## Locating a required formation energy among crystals of four elements

Among 11 crystals of four elements, we seek a formation energy of -1.928 eV/atom, within 0.100 eV/atom. Each trial is one MACE-MPA-0+D3(BJ) calculation in MACE. Below, volume per atom for each candidate, taken from earlier calculations.

<table>
<tr><th>candidate</th><th>volume per atom (Å³)</th></tr>
<tr><td>Sc2AlBiO6 (P-6m2)</td><td>12.978</td></tr>
<tr><td>KLaAu4O8 (I-4)</td><td>14.308</td></tr>
<tr><td>AlGaAg2O4 (R-3m)</td><td>11.715</td></tr>
<tr><td>Ga2CuAgSe4 (I-4)</td><td>23.192</td></tr>
<tr><td>GaBSbP (P3m1)</td><td>19.254</td></tr>
<tr><td>Lu2ScGaO6 (P-6m2)</td><td>12.441</td></tr>
<tr><td>GeSnBi4Se8 (Cm)</td><td>27.293</td></tr>
<tr><td>CaSn3Pb2O9 (P4mm)</td><td>13.741</td></tr>
<tr><td>Na3LiC2O6 (Cm)</td><td>11.481</td></tr>
<tr><td>Tl8TeSe4S3 (P3m1)</td><td>30.951</td></tr>
<tr><td>BaTi2SnO6 (P4/mmm)</td><td>12.497</td></tr>
</table>

Guide: in earlier results for crystals of four elements, the formation energy is mostly higher where the volume per atom is larger.

First, GaBSbP. Its formation energy comes out as 0.004 eV/atom. Too high, so the next pick has a smaller volume per atom: Na3LiC2O6, 11.481 Å³, giving -1.932 eV/atom. Its value matches -1.928 eV/atom within the tolerance, so this is the crystal looked for.